To identify which of 8 films that contain germanium reaches a work function of 5.099 eV within 0.040 eV, the work function is calculated candidate by candidate with r2SCAN as implemented in the unnamed code.

For each candidate, the mean nearest-neighbour distance obtained in earlier calculations is given in the table below.

```
candidate	crystal structure	film	mean nearest-neighbour distance (Å)
W2Si3Ge(010)	Amm2	6.9 Å	2.52
Pt2SiGe(100)	Pmma	7.5 Å	2.45
Th3ZrSi2Ge2(010)	–	12 Å, Zr at the surface	2.80
Si2Ge3C(100)	Imm2	5.5 Å	2.06
MoSiGe(110)	I4mm	4.6 Å	2.51
TiNiGe(110)	half-Heusler	5.9 Å	2.37
Y2CoNiGe(100)	–	8 Å, Co at the surface	2.52
Ni3Ge(311)	Cu3Au type	5.3 Å	2.37
```

Among films that contain germanium, a larger mean nearest-neighbour distance has been found in earlier results to go mostly with a smaller work function, and the selection was guided accordingly.

A value of 4.274 eV is found for the first candidate, TiNiGe(110).

The result lies below the target. Accordingly, Si2Ge3C(100), whose mean nearest-neighbour distance of 2.06 Å is smaller, is calculated next and gives 5.089 eV.

This crystal is therefore the one that was sought, and the search was concluded after two runs.